To find the share of Ta replaced by Nb that gives TaC (rock salt) a lattice parameter a of 4.4524 Å within 0.0006 Å, I ran PET-OMAD-S calculations in UPET. Settings other than 0, 25, 50, 75 and 100 % cannot be run.

Run one, at 0 %: 4.4400 Å.
With the first run at the limit of the range giving a value that was too low, every remaining setting lies on one side of it. Next in line was 25 %, which gave 4.4425 Å.
Since the last step helped but not enough, the next setting is 75 %, which gives 4.4486 Å.
Right direction, too short a step. Going further, to 100 %, gives 4.4520 Å.
This lies within the tolerance of the target, which ends the search.

The runs above, in the order they were done:

| share replaced (%) | a (Å) |
|---|---|
| 0 | 4.4400 |
| 25 | 4.4425 |
| 75 | 4.4486 |
| 100 | 4.4520 |